**Setting the band gap of BP (wurtzite) by way of the biaxial strain in the (0001) plane**

The target for BP (wurtzite) is a band gap of 1.292 eV, within 0.010 eV. The setting to find is the biaxial strain in the (0001) plane, and r2SCAN calculations in VASP 6.6.1 are used for it. Keep in mind that runs are restricted to -1, -0.5, 0, +0.5 and +1 %.

The first run, at 0 %, gives 1.205 eV. That falls short of the target. A second run at +0.5 % should show the direction, and it gives 1.270 eV. That was the right way, though not far enough. A run further on, at +1 %, gives 1.333 eV. The search ends without a match. The target of 1.292 eV falls between the results for +0.5 % and +1 %, two neighbouring settings, and neither result is close enough. +0.5 % comes nearest with 1.270 eV. Interpolating linearly puts the target at about +0.67 %.